## Share of Cd replaced by Zn needed for a given volume per atom in CdS (zinc blende)

Question: at which share of Cd replaced by Zn does the volume per atom of CdS (zinc blende) reach 21.06 Å³, within 0.30 Å³? Calculations with Stillinger-Weber in LAMMPS answer it. Runs are possible only at the following settings: 0, 25, 50, 75 and 100 %.

At 25 % the first run gives 23.54 Å³. Since the value is too high and the direction is not yet known, the next run is at 0 %. It gives 24.83 Å³.

The last two runs give a linear estimate of about 73 %. At 75 %, the nearest available setting, the result is 21.08 Å³. The target 21.06 Å³ is met within the tolerance, and the search ends.